The search covers 10 crystals of space group P2/m. The target is a band gap of 1.28 eV with a tolerance of 0.03 eV, and each candidate is calculated singly with r2SCAN+D3(BJ)-ATM in the unnamed plane-wave code. The formation energy of every candidate is known from earlier calculations. The following table collects these values.

```
candidate  formation energy (eV/atom)
TaPBr8                         −0.834
TaSnS4                         −0.878
TaBiBr8                        −1.073
TaAsBr8                        −0.913
NbSnS4                         −0.852
ZrHfS4                         −1.882
ZrPtSe2S2                      −1.027
Ta5Nb                           0.004
TaSbBr8                        −1.010
HfPtSe2S2                      −1.035
```

In crystals of space group P2/m, the band gap and the formation energy have mostly varied in opposite directions in earlier results. The search relies on this tendency when choosing candidates.

HfPtSe2S2 is calculated first. The result is 0.77 eV.

The value falls short of the target, so the search moves to a lower formation energy. The next candidate, ZrHfS4, has −1.882 eV/atom. It yields 1.26 eV.

This crystal meets the target of 1.28 eV within the tolerance. Two runs were needed in total.